I search for the pressure that gives Co3IrSi3Ge (R3) a change in volume per atom of -2.3 % (tolerance 0.1 %), calculating with SevenNet-l3i5 in SevenNet 0.13.0. I can only run the calculations at 1.5, 3, 4.5 and 6 GPa.

First run at 6 GPa: -3.0 %. The first run already sat at an end of the available settings and gave a value that is too low. Only one direction is left to try. I took 4.5 GPa, which gives -2.4 %. Close enough to -2.3 %. I stop the search after two runs.